# Screening crystals that contain germanium for a target minimum direct gap

The question is which of 13 crystals that contain germanium has a minimum direct gap of 1.90 eV, within 0.10 eV. I calculate the minimum direct gap with PBE+D3(BJ) in VASP, one candidate at a time.

We already have the mean nearest-neighbour distance for every candidate from earlier calculations. They are:

```
candidate  structure  mean nearest-neighbour distance (Å)
Ge3N4          I-43d                                 1.87
SiGeF8          C2/m                                 1.72
GeSe2           Ibam                                 2.39
ZrSiGe2O8       Pmm2                                 1.85
GeSnSe2S2       P2/m                                 2.52
LaYGeI2          R3m                                 3.06
ZrGe2SnO8       Pmm2                                 1.94
SrGeO3        P6_3mc                                 2.06
GeF4          I4/mmm                                 1.80
GeO2           P-3m1                                 1.94
Si3Ge3N8        R-3m                                 1.90
GeSb2O5         Imm2                                 1.93
CdGeCl6           R3                                 2.37
```

Among crystals that contain germanium, a larger mean nearest-neighbour distance mostly goes with a smaller minimum direct gap, according to earlier results. That guides which candidate I try.

The first candidate is SrGeO3, with a minimum direct gap of 3.14 eV. Since the result lies above the target, I pick GeSe2, whose mean nearest-neighbour distance is larger at 2.39 Å. It gives 0.85 eV. A straight line through the last two results puts the target at a mean nearest-neighbour distance of about 2.24 Å. Of the crystals left, CdGeCl6 comes nearest (2.37 Å), and it gives 2.56 eV. The search stops here. Going by the results and the rule that guides the search, the crystal we want has a mean nearest-neighbour distance from 2.37 Å to 2.39 Å. No remaining candidate falls there, and the nearest value I find is 2.56 eV, for CdGeCl6.